We look for the pressure that brings the lattice parameter a of Cu2AgSb (F-43m) to 6.36 Å, to within 0.01 Å, with SCAN calculations run in GPAW. Only 0, 2, 4 and 6 GPa are available as settings for the runs.

We start at 0 GPa and obtain 6.40 Å. The value so far is too high. Since pressure usually shortens the lattice parameters, the next setting is 2 GPa, which gives 6.36 Å. That meets the target 6.36 Å within the tolerance. Search complete after two runs.